This search looks for the biaxial strain in the (001) plane at which the density of Mn3In2Re3C2 (P-4m2) comes to 12.95 g/cm³, within 0.04 g/cm³, using PBEsol in VASP. The available runs cover -4.5, -3, -1.5 and 0 % and no other settings.

The search begins at 0 %, with a result of 12.44 g/cm³. Because stretching a crystal usually lowers its density, a result that is too low points to -1.5 % as the next setting. That run gives 12.71 g/cm³. From a linear estimate on the last two points, the target lies at about -2.8 %. The run at the nearest setting, -3 %, gives 12.97 g/cm³. The target of 12.95 g/cm³ is met within the tolerance, so no further run is needed.